This section describes a search among 14 crystals that contain niobium for a band gap of 2.98 eV (tolerance 0.20 eV). Candidates were calculated sequentially with B3LYP in VASP 6.6.1. All calculations used structures that had been relaxed beforehand with PBE.

The table below lists the candidates together with their mean atomic mass, which is known in advance.

```json
[
  {"candidate": "Li2NbBiO6", "structure": "Amm2", "mean atomic mass (u)": 41.18},
  {"candidate": "Na2TaNbO6", "structure": "Fm-3m", "mean atomic mass (u)": 41.58},
  {"candidate": "LuNbO4", "structure": "P-4m2", "mean atomic mass (u)": 55.31},
  {"candidate": "ScNbO4", "structure": "P-4m2", "mean atomic mass (u)": 33.64},
  {"candidate": "Li2TaNbO6", "structure": "C2", "mean atomic mass (u)": 38.37},
  {"candidate": "TaNbP2O10", "structure": "P4mm", "mean atomic mass (u)": 35.41},
  {"candidate": "NbTe4", "structure": "P4/mcc", "mean atomic mass (u)": 120.66},
  {"candidate": "LaNbO4", "structure": "P-4m2", "mean atomic mass (u)": 49.30},
  {"candidate": "Na2TaNbO6", "structure": "P4/mmm", "mean atomic mass (u)": 41.58},
  {"candidate": "NbPO5", "structure": "P4/nmm", "mean atomic mass (u)": 29.12},
  {"candidate": "Na2TaNbO6", "structure": "P4mm", "mean atomic mass (u)": 41.58},
  {"candidate": "Na2TaNbO6", "structure": "C2", "mean atomic mass (u)": 41.58},
  {"candidate": "NbCuO3", "structure": "R-3c", "mean atomic mass (u)": 40.89},
  {"candidate": "NaLiTaNbO6", "structure": "C2", "mean atomic mass (u)": 39.98}
]
```

Among crystals that contain niobium, a higher mean atomic mass has in earlier results mostly gone with a smaller band gap. The selection of candidates was guided accordingly.

1. For Na2TaNbO6 (P4mm), taken first, the result is 3.33 eV.
2. This is too high, so a crystal with a higher mean atomic mass was chosen next: LaNbO4, with a mean atomic mass of 49.30 u. It gives 3.04 eV.

This crystal is therefore the one sought, and the search ends here.